The task is to find the volume per atom at which Hf (diamond) has a pressure of -2.0 GPa, to within 0.3 GPa. The calculations use BLYP in VASP. Keep in mind that runs exist only for 34.422, 35.919, 40.409 and 41.905 Å³, so the answer must be one of these settings.

At 35.919 Å³, the starting point, the result is 1.1 GPa. Because a smaller volume means a higher pressure, a result that is too high tells us which side to search on. The next run uses 40.409 Å³ and gives -2.0 GPa. This is within the tolerance, so the search ends here.